Goal of this workflow: a volume per atom of 9.42 Å³ (within 0.01 Å³) for GeO2 (rutile), reached by adjusting the pressure. Each run is a PBEsol calculation in VASP 6.6.1. Only the following settings are available for runs: 0, 1.5, 3 and 6 GPa.

Our first setting is 6 GPa, which gives 9.19 Å³. We know that pressure lowers the volume per atom. With the current value too low, the workflow steps to 3 GPa and obtains 9.30 Å³.

Going by a straight line through the two latest results, the target should be at roughly -0.3 GPa. So we take 0 GPa, the nearest available, and obtain 9.43 Å³. This meets the target within the tolerance. The search took three runs in total.

The table below lists every run described above, in the order they were carried out.

```
pressure (GPa)  volume per atom (Å³)
6                               9.19
3                               9.30
0                               9.43
```